Exercise: a search through crystals of space group P-3m1 for a chosen maximum zone-centre phonon frequency without LO shift

Using PW91 in SIESTA, we look for a crystal with a maximum zone-centre phonon frequency without LO shift of 747.3 cm⁻¹, within 20.0 cm⁻¹, among 15 crystals of space group P-3m1. The candidates are calculated one by one.

Before starting, here is the mean atomic mass of every candidate:

| candidate | mean atomic mass (u) |
|---|---|
| Mg3As2 | 44.55 |
| RbAgCl2 | 66.06 |
| KAgCl2 | 54.47 |
| La2O3 | 65.16 |
| Mg3Bi2 | 98.17 |
| KAgBr2 | 76.69 |
| Mg2CdSb2 | 80.91 |
| MgHg2N2 | 90.70 |
| Sc2BN3 | 23.79 |
| Mg3P2 | 26.97 |
| YSc2N3 | 36.81 |
| Y2InN3 | 55.78 |
| Ca2HN | 23.79 |
| Y2O3 | 45.16 |
| Si2Ge | 42.93 |

Earlier results for crystals of space group P-3m1 show that those with a higher mean atomic mass mostly have a lower maximum zone-centre phonon frequency without LO shift. We use this to guide the choice.

Starting with Y2InN3, we get a maximum zone-centre phonon frequency without LO shift of 546.8 cm⁻¹. Too low. Next is YSc2N3, whose mean atomic mass is lower, at 36.81 u. Its result is 599.9 cm⁻¹. Since we are below the target, we move to a lower mean atomic mass and try Sc2BN3, with a mean atomic mass of 23.79 u. This gives 736.4 cm⁻¹. This is within the tolerance, so this crystal is the one we were looking for.